Using PBE in CP2K, we will calculate the longitudinal speed of sound of 10 elemental crystals one by one until we find one at 6.43 km/s, allowing a deviation of 0.10 km/s. From earlier calculations we already know the volume per atom of each candidate. The table lists them.

| candidate | structure | volume per atom (Å³) |
|---|---|---|
| Os | hcp | 14.2 |
| Sc | fcc | 24.7 |
| Hf | fcc | 22.6 |
| Mo | bcc | 15.9 |
| Ba | bcc | 63.5 |
| Ge | R-3 | 21.8 |
| As | Pm-3m | 20.3 |
| C | diamond | 5.7 |
| Hf | P6/mmm | 22.3 |
| Ag | fcc | 17.8 |

Since earlier results for elemental crystals show that a larger volume per atom mostly comes with a lower longitudinal speed of sound, the volume per atom gives us a hint about where to look. The first candidate is Hf (P6/mmm), and its longitudinal speed of sound comes out as 3.79 km/s. Because the result is too low, we choose Mo, whose volume per atom of 15.9 Å³ is smaller. Its result is 6.45 km/s. Here we have found the crystal we wanted, after two runs.